Question: what pressure gives Al2O3 (R-3c) a lattice parameter c of 12.9332 Å, within 0.0060 Å? Runs at several settings with PET-OMAD-S in UPET answer it. Possible runs are restricted to the settings 0, 1.5, 3, 4.5 and 6 GPa.

At 0 GPa the result is 13.0197 Å. The value so far is too high. Since pressure usually shortens the lattice parameters, the next setting should lie on the side that corrects this, so the next run uses 3 GPa. It gives 12.9616 Å. A straight line through the last two runs reaches the target at about 4.5 GPa. The nearest available setting is 4.5 GPa, which gives 12.9337 Å. That is close enough to the target 12.9332 Å, and the search ends after three runs.